The task is to find, among 9 crystals of space group I4/mmm, one with a density of 10.46 g/cm³, within 0.20 g/cm³. Candidates are calculated one by one with PBEsol in VASP.

Candidates and their known mean atomic mass:

```
candidate  mean atomic mass (u)
Zr4HfO10                     47
LaPt2Si2                    117
Li3BrCl2                     29
AlCu2                        51
Ce2CuO4                      58
TlCu2Te2                    117
La2TeS2                      94
Co2Pd                        75
Ce3Hg                       155
```

Among crystals of space group I4/mmm, earlier results link the two properties. When the mean atomic mass is higher, the density is mostly higher. The choice follows this. The first candidate is Ce2CuO4. Its density comes out at 7.49 g/cm³. Since the result is too low, the next candidate has a higher mean atomic mass. This is La2TeS2, with 94 u. Its result: 5.38 g/cm³. The result for La2TeS2 moved away from the target. This goes against the rule of thumb. So the mean atomic mass is not all that counts. The search goes on. Since the result is too low, the next candidate has a higher mean atomic mass. This is Ce3Hg, with 155 u. Its result: 10.41 g/cm³. This crystal matches the target 10.46 g/cm³. The search stops after three runs.